# Crystals with the rock-salt structure screened for a target minimum direct gap

Target: minimum direct gap of 3.59 eV, within 0.20 eV, among 13 crystals with the rock-salt structure. Method PBE0, program PySCF 2.15.1, one candidate per run. The calculations used structures previously relaxed with PBEsol. For every candidate the mean atomic mass is known beforehand. It is given below.

<table>
<tr><th>candidate</th><th>mean atomic mass (u)</th></tr>
<tr><td>LiCl</td><td>21.20</td></tr>
<tr><td>RbF</td><td>52.23</td></tr>
<tr><td>CsF</td><td>75.95</td></tr>
<tr><td>LiBr</td><td>43.42</td></tr>
<tr><td>SrTe</td><td>107.61</td></tr>
<tr><td>TlCl</td><td>119.91</td></tr>
<tr><td>TlBr</td><td>142.14</td></tr>
<tr><td>LiI</td><td>66.92</td></tr>
<tr><td>BaSe</td><td>108.15</td></tr>
<tr><td>GaN</td><td>41.87</td></tr>
<tr><td>NaI</td><td>74.95</td></tr>
<tr><td>SrSe</td><td>83.30</td></tr>
<tr><td>TlI</td><td>165.64</td></tr>
</table>

In earlier results for crystals with the rock-salt structure, the minimum direct gap is mostly smaller where the mean atomic mass is higher. This was taken as a guide for the search among crystals with the rock-salt structure.

The search begins with LiBr, which gives 6.99 eV. Too high. Next is BaSe, whose mean atomic mass is higher (108.15 u). Result: 3.78 eV. With this result the search ends, since this crystal is the one being looked for.